## Finding the biaxial strain in its plane that gave GeSeS (single layer) a set mean nearest-neighbour distance

Goal: a mean nearest-neighbour distance of 2.503 Å (within 0.003 Å) for GeSeS (single layer), to be reached by adjusting the biaxial strain in its plane. All runs used MACE-MPA-0 in MACE. Only the settings -2, -1, 0, +1 and +2 % were available for runs.

First run at +2 %: 2.516 Å. So far the result was too high. It is known that stretching a crystal usually moves its atoms apart. On that basis +1 % was chosen next. It gave 2.502 Å. The result lay within the tolerance, so the search stopped there.